The target was a uniaxial stress of -0.4 GPa for In3AsP2 (Cc), within 0.1 GPa, reached by varying the strain along [001] under uniaxial stress. The calculations used PET-OMat-S+D3(BJ) in UPET 0.3.1. Runs were possible only at -1, -0.5, +0.5 and +1 %.

The first run, at +0.5 %, gave 0.4 GPa. The value so far was too high. Since more stretching needs more tensile stress, the next run used -0.5 %, which gave -0.4 GPa. The tolerance was met at this point, and the search for -0.4 GPa was complete.